Screening crystals that contain lead by maximum zone-centre phonon frequency without LO shift

The task: find one of 10 crystals that contain lead whose maximum zone-centre phonon frequency without LO shift is 318.3 cm⁻¹, within 20.0 cm⁻¹. We calculate candidates one by one with PET-OMat-S in UPET 0.3.1. The table below shows the volume per atom for each candidate, taken from earlier calculations.

| candidate | structure | volume per atom (Å³) |
|---|---|---|
| Si7Pb | Amm2 | 22.55 |
| SrLi2PbH6 | P4/mmm | 10.87 |
| Cr3Fe3Pb2 | P-6m2 | 14.84 |
| FeMoPbP | Pm | 16.76 |
| Sn2PbTe3 | P-3m1 | 33.75 |
| Cd2GePbO6 | R3 | 12.69 |
| Sn2PbTe2Se | P2_1/m | 31.94 |
| Ti2Fe4PbC | R-3m | 12.97 |
| LaMnPb2 | I4/mmm | 27.74 |
| CrPbO4 | Cmmm | 12.19 |

For crystals that contain lead, earlier results link the two properties: when the volume per atom is larger, the maximum zone-centre phonon frequency without LO shift is mostly lower. We choose candidates with this in mind. First we calculate Cd2GePbO6. We get 595.0 cm⁻¹. Too high. Si7Pb has a larger volume per atom, 22.55 Å³. Its result is 478.0 cm⁻¹. This is too high. So we pick a crystal with a larger volume per atom: LaMnPb2, with 27.74 Å³. It gives 163.6 cm⁻¹. The search ends here without a match. The results so far and the search rule place the wanted volume per atom between 22.55 Å³ and 27.74 Å³. No untried candidate falls in that range. The closest result is that of LaMnPb2, with 163.6 cm⁻¹.